Search over thickness of a film with (110) faces for a target mean nearest-neighbour distance in ZnO (rock salt)

At which thickness of a film with (110) faces does the mean nearest-neighbour distance of ZnO (rock salt) come to 2.002 Å, within 0.004 Å? This is determined by calculations with PET-OMAD-S in UPET 0.3.1. Runs can only be made at the following settings: 6, 9, 12.1 and 15.1 Å.

The first run, at 9 Å, gives 2.039 Å. Since the value is too high and one run does not show the trend, the next run is at 12.1 Å. Result: 2.062 Å.

The last step went the wrong way. The next run is on the other side, at 6 Å, and gives 2.001 Å. This agrees with the target within tolerance, which ends the search.